### The strain normal to the plane of Sc2GaInO6 (P-3m1) as a function of biaxial strain in the (0001) plane

Calculations with MACE-MPA-0+D3(BJ), run in MACE 0.3.16, were set up to find the biaxial strain in the (0001) plane at which the strain normal to the plane of Sc2GaInO6 (P-3m1) reached 1.0 %, give or take 0.1 %. Only a fixed set of settings was available for the simulations: -1.6, -0.8, +0.8 and +1.6 %.

A first calculation at -0.8 % yielded 0.5 %. The value so far was too low. Since a crystal that is stretched in a plane usually gets thinner across it, the next run used -1.6 %, which gave 1.0 %. This matched 1.0 % closely enough, and the search was complete.